Which of the crystals of space group P-43m that contain selenium has the band gap we want?

Among 12 crystals of space group P-43m that contain selenium, which one has a band gap of 0.9 eV, within 0.1 eV? I find out with PBEsol calculations in VASP, one crystal at a time.

I list the known mean atomic mass for each candidate here.

```json
[
  {"candidate": "NbAu3Se4", "mean atomic mass (u)": 125.0},
  {"candidate": "Cu3AsSe4", "mean atomic mass (u)": 72.7},
  {"candidate": "NaLi7Se4", "mean atomic mass (u)": 32.3},
  {"candidate": "Be3CdSe4", "mean atomic mass (u)": 56.9},
  {"candidate": "Cu4SeO", "mean atomic mass (u)": 58.2},
  {"candidate": "Cd4TeSe3", "mean atomic mass (u)": 101.8},
  {"candidate": "BeCd3Se4", "mean atomic mass (u)": 82.8},
  {"candidate": "Be4TeSe3", "mean atomic mass (u)": 50.1},
  {"candidate": "NbAg3Se4", "mean atomic mass (u)": 91.6},
  {"candidate": "Zn3CdSe4", "mean atomic mass (u)": 78.1},
  {"candidate": "Zn4Se3S", "mean atomic mass (u)": 66.3},
  {"candidate": "Cu3SbSe4", "mean atomic mass (u)": 78.5}
]
```

For crystals of space group P-43m that contain selenium, a higher mean atomic mass has mostly gone with a smaller band gap in earlier results, and this guides my choice.

My first calculation is for Cu4SeO, which gives 1.1 eV.

Too high. The next candidate should have a higher mean atomic mass, so I pick Zn4Se3S (66.3 u), which gives 1.4 eV.

The result for Zn4Se3S moved away from the target, against the rule of thumb, so mean atomic mass is not all that counts. I continue the search. I need a lower value, so I go to a crystal with a higher mean atomic mass. For Zn3CdSe4, with 78.1 u, I get 1.0 eV.

This is the crystal I was after, which ends the search.